Screening crystals of space group R-3 that contain oxygen for a target band gap

This search looked for a crystal among 12 crystals of space group R-3 that contain oxygen whose band gap was 4.87 eV to within 0.20 eV. Each candidate was calculated separately with r2SCAN+rVV10 in VASP 6.6.1. Structural relaxation had been done earlier with PBEsol, and those structures were used as input.

The candidates and their known mean atomic mass were as follows.

| candidate | mean atomic mass (u) |
|---|---|
| Li8GeO6 | 15 |
| HfCdB2O6 | 41 |
| YAl3O6 | 27 |
| La2CrNiO6 | 48 |
| Ba2TaBiO6 | 76 |
| AlGaO3 | 29 |
| La2PtGeO6 | 64 |
| MgAg2C2O6 | 33 |
| La2PtSnO6 | 69 |
| TiSnO3 | 43 |
| La2PtSiO6 | 60 |
| Al2O3 | 20 |

Earlier results for crystals of space group R-3 that contain oxygen showed that those with a higher mean atomic mass mostly had a smaller band gap. This guided the choice of candidates.

The first calculation, for Al2O3, gave 6.61 eV. To bring the value down toward the target, MgAg2C2O6 was taken next for its higher mean atomic mass of 33 u. The result was 1.87 eV. A straight line through the last two results put the target at a mean atomic mass of about 25 u. Of the remaining candidates, YAl3O6 came nearest, with 27 u, and it gave 5.60 eV. A straight line through the last two results gave about 28 u for the mean atomic mass at the target. The candidate left closest to this was AlGaO3, at 29 u, and it gave 4.82 eV. This crystal was accepted as the one sought, which ended the search.